Among 14 crystals of the Cu3Au type that contain indium, we look for one whose minimum optical phonon frequency comes to 83 cm⁻¹, allowing 2 cm⁻¹. The minimum optical phonon frequency is obtained with MACE-MPA-0 in MACE, candidate by candidate.

The table that follows lists the volume per atom of each candidate, taken from earlier calculations.

| candidate | volume per atom (Å³) |
|---|---|
| InAg3 | 18.99 |
| InSn3 | 27.46 |
| AlIn3 | 24.60 |
| MgIn3 | 25.13 |
| CaIn3 | 26.45 |
| InNi3 | 13.08 |
| LaIn3 | 27.53 |
| ScIn3 | 23.33 |
| Al3In | 18.84 |
| InIr3 | 15.79 |
| InAu3 | 18.95 |
| La3In | 32.69 |
| InPt3 | 16.68 |
| InCu3 | 14.41 |

In the search that follows, one guide is the trend seen earlier for crystals of the Cu3Au type that contain indium: where the volume per atom is larger, the minimum optical phonon frequency is mostly lower.

A first calculation, for LaIn3, yields a minimum optical phonon frequency of 67 cm⁻¹.

The result lies below the target. The next candidate therefore has a smaller volume per atom, namely ScIn3 at 23.33 Å³, and gives 83 cm⁻¹.

With this result inside the tolerance, the search among the crystals stops here.